So for PdPt5SiGe2 (Amm2), we're looking for the pressure where the volume per atom comes out at 14.50 Å³, within 0.03 Å³. The runs are r2SCAN, done in VASP. We can't pick any setting we like. We can run at 0, 3, 6 and 9 GPa, and only there.

At 0 GPa, the result is 15.08 Å³. That's our starting point. Right now we are too high. Here is the physics: pressure lowers the volume per atom. That points to 3 GPa. The result is 14.87 Å³. Draw a straight line through the last two runs. It hits the target at about 8.3 GPa. The nearest setting we can use is 9 GPa. There we get 14.50 Å³. Close enough to 14.50 Å³. We can stop.